**Search for a target density among crystals of space group P3m1**

We looked for a density of 3.198 g/cm³, within 0.300 g/cm³, among 13 crystals of space group P3m1. One candidate at a time was calculated with PBEsol in VASP 6.6.1.

The following table lists the mean atomic mass, which is known for every candidate.

| candidate | mean atomic mass (u) |
|---|---|
| TaNb2MoC2 | 81.1 |
| CoRu | 80.0 |
| Al2InAs2P | 58.3 |
| ZrHfNbSe6 | 92.9 |
| WSnC2 | 81.6 |
| TiAlCu | 46.1 |
| CaMg2SbAs | 57.1 |
| Hf3Nb3C4 | 86.2 |
| ZnSnN2 | 53.0 |
| Mg7CdTe2S6 | 45.6 |
| Ge2SnPb5C4 | 112.3 |
| Ta2Nb2CN3 | 75.2 |
| InCu2Au | 109.7 |

Among crystals of space group P3m1, a higher mean atomic mass mostly goes with a higher density, according to earlier results. We use this to guide the search.

We started with ZrHfNbSe6, which gave 7.036 g/cm³. Since the value was above the target, we chose a crystal with a lower mean atomic mass. The choice was Al2InAs2P, at 58.3 u, which gave 4.087 g/cm³. A straight line through the last two results puts the target at a mean atomic mass of about 47.9 u. Of the remaining candidates, TiAlCu comes nearest, at 46.1 u, and it gave 5.309 g/cm³. The value for TiAlCu moved away from the target, which the rule of thumb did not predict. Other factors besides the mean atomic mass are involved. With the result above the target, we turned to Mg7CdTe2S6, whose mean atomic mass of 45.6 u is lower. It yielded 3.008 g/cm³. The search ended with Mg7CdTe2S6, which gave 3.008 g/cm³ and met the target of 3.198 g/cm³.